For TiO2 (Pbca), the aim is a band gap of 4.003 eV, within 0.010 eV, and the biaxial strain in the (100) plane needed for it is sought through calculations with HSE06 in VASP. The structures used here had been relaxed beforehand with PBE. Runs could be performed at -1.5, 0, +1.5 and +3 % and at no other settings.

Starting at -1.5 %, the value obtained is 3.763 eV. With the first run placed at the extreme end of the range and its result too low, the search could only move in one direction. +1.5 % was therefore tried next, giving 3.907 eV.

A straight line through the last two runs reaches the target at about +3.5 %. The nearest available setting is +3 %, which gives 4.001 eV. Since this is within the tolerance of the target value, the search was complete after three runs.

Below, each of the runs described in this section is listed in the order in which it was made.

| strain (%) | band gap (eV) |
|---|---|
| -1.5 | 3.763 |
| 1.5 | 3.907 |
| 3 | 4.001 |